# Search for the share of Na replaced by Li that gives NaI (rock salt) the wanted density

For NaI (rock salt), the share of Na replaced by Li was sought at which the calculated density equals 3.843 g/cm³ within 0.020 g/cm³. All runs used PBE+D3 in SIESTA 5.4.2. At 0, 25, 75 and 100 %, and at no other setting, runs could be performed.

The first run, at 100 %, gives 4.197 g/cm³. Here the opening run sat at a limit of the range and came out too high. The search therefore turns to the remaining side, where 25 % gives 3.856 g/cm³. The result meets the target of 3.843 g/cm³ within the tolerance, which ends the search.